Among 11 crystals of three elements, I looked for one with a minimum direct gap of 0.80 eV to within 0.07 eV. The calculations were done with LDA in FLEUR MaX-R8.1, one candidate at a time. The structures used here come from an earlier relaxation with PBE, not with the method used for these values.

The mean atomic mass of each candidate is already known and is listed below.

```
candidate  structure  mean atomic mass (u)
Mg3Zn5O8        Amm2                    33
Sc7InN8         P2/m                    34
Mg2PCl          P3m1                    29
ScNbO4         P-4m2                    34
NaMgAs        P4/nmm                    41
Zn3Te2Se        P3m1                    88
GaInN2          P3m1                    53
ScGaN2          R-3m                    36
ScBN2           P3m1                    21
TaNb3N4         Pmm2                    64
Pb2SeS        P4/mmm                   131
```

What helps here is that, for crystals of three elements, earlier results show a higher mean atomic mass mostly going with a smaller minimum direct gap. I picked candidates on that basis.

Starting with ScBN2, the result was 1.98 eV. That is too high, so the next candidate has a higher mean atomic mass: TaNb3N4, with 64 u. It gave 0.61 eV. A linear estimate from the last two results points to a mean atomic mass of about 58 u. I took GaInN2, the nearest of those left with 53 u, and got 0.20 eV. Here the rule of thumb failed: GaInN2 moved the result away from the target. Other things besides the mean atomic mass play a part, and the search went on. Since the result is below the target, I moved to a lower mean atomic mass and took Mg3Zn5O8 (33 u), which gave 1.61 eV. From the two latest results, a straight line suggests a mean atomic mass of roughly 44 u. Among the remaining candidates, NaMgAs is closest with 41 u. Its result was 0.79 eV. Since that is close enough to 0.80 eV, this crystal is the one the search was meant to find, and the search ends after five runs.